Here I determine, with PBE calculations in Quantum ESPRESSO, the share of Ni replaced by Fe at which MnCoNi6 (P4/mmm) has a net spin moment per atom of 1.13 μB within 0.05 μB. Only the settings 0, 16.7, 50 and 83.3 % can be calculated here.

I start at 83.3 %, which gives 2.17 μB.

At the extreme setting used first, the computed value is too high. The remaining settings lie on a single side, and 16.7 % is taken next. It gives 1.33 μB.

A linear estimate from the last two runs puts the target near 1 %, so I run at 0 %, the closest available setting. It gives 1.15 μB.

This falls within the tolerance, so I ended the search.